Finding the number of layers at which Ge2SeS (P2_1/m) reaches a wanted band gap

Using GPAW with HSE06@PBE, we search for the number of layers at which the band gap of Ge2SeS (P2_1/m) equals 1.61 eV, allowing 0.01 eV. Before the calculations, the structures were relaxed using rev-vdW-DF2. Runs can be performed at 1, 2, 3 and 4 layers, but not at any intermediate setting.

We start at 3 layers, which gives 1.67 eV. That is above the target. A second run, at 1 layer, gives 1.83 eV and shows the direction.

We reverse direction and run at 4 layers, obtaining 1.60 eV. The result falls within the tolerance, and no further runs are needed.